Locating the pressure at which Lu2Ge2O5 (P-3m1) attains a target lattice parameter c

Objective: the pressure at which Lu2Ge2O5 (P-3m1) has a lattice parameter c of 12.350 Å, to within 0.040 Å. Method: PET-MAD-S 1.6 as implemented in UPET. Calculations are available only at the following settings: 0, 1.5, 3, 4.5 and 6 GPa.

At 0 GPa, the initial calculation yields 14.267 Å. It is known that pressure usually shortens the lattice parameters. As the value so far is too high, the search moves to 3 GPa, which gives 12.232 Å. The target lies between the results at 0 GPa and 3 GPa. The intermediate setting 1.5 GPa gives 12.416 Å. Neither 1.5 GPa nor 3 GPa, two neighbouring settings whose results enclose the target of 12.350 Å, comes within the tolerance. 1.5 GPa is closest, with 12.416 Å. By linear interpolation, the target would be reached at about 2.0 GPa.

The table below lists every run in the sequence in which it was carried out.

| pressure (GPa) | c (Å) |
|---|---|
| 0 | 14.267 |
| 3 | 12.232 |
| 1.5 | 12.416 |